# Searching cadmium-doped crystals for a chosen change in volume per atom

Question: which of 14 cadmium-doped crystals has a change in volume per atom of 2.07 %, within 0.10 %? We calculate the change in volume per atom one candidate at a time, using SevenNet-l3i5 in SevenNet.

Earlier calculations give the distance to the site's neighbours of each candidate. The table below lists them.

| candidate | crystal structure | defect | mean distance to neighbours (Å) |
|---|---|---|---|
| Zn6SeS5 | P3m1 | Cd-doped, cell of 36 atoms | 2.5352 |
| MgZnGe2O6 | R3 | Cd-doped, cell of 40 atoms | 2.2764 |
| InSb | zinc blende | Cd-doped, cell of 32 atoms | 2.8385 |
| V3Al | Pm-3n | Cd-doped, cell of 32 atoms | 2.7790 |
| Al2GaN3 | P3m1 | Cd-doped, cell of 48 atoms | 2.1714 |
| GaAlAs2 | R3m | Cd-doped, cell of 28 atoms | 2.6493 |
| Ag2Au7 | P-31m | Cd-doped, cell of 27 atoms | 2.9425 |
| GaInCuAgSe4 | I-4 | Cd-doped, cell of 32 atoms | 2.6786 |
| Ni2AuSn | P4/mmm | Cd-doped, cell of 32 atoms | 2.8126 |
| ZnAg2SiO4 | Pc | Cd-doped, cell of 32 atoms | 2.1914 |
| Al13Os4 | C2/m | Cd-doped, cell of 34 atoms | 2.8429 |
| K2LiAlH6 | R-3m | Cd-doped, cell of 40 atoms | 2.0817 |
| InAlN2 | P3m1 | Cd-doped, cell of 32 atoms | 2.2439 |
| AlGa2In3P6 | C2 | Cd-doped, cell of 36 atoms | 2.5637 |

Among cadmium-doped crystals, a larger distance to the site's neighbours mostly goes with a smaller change in volume per atom. This comes from earlier results. It helps us pick the next candidate.

The first candidate is Cd-doped K2LiAlH6. Its change in volume per atom comes out as 2.20 %. Too high. We move to a larger distance to the site's neighbours and try Cd-doped Al2GaN3 (2.1714 Å). The result is 2.17 %. This crystal matches the target within the tolerance. The search is done.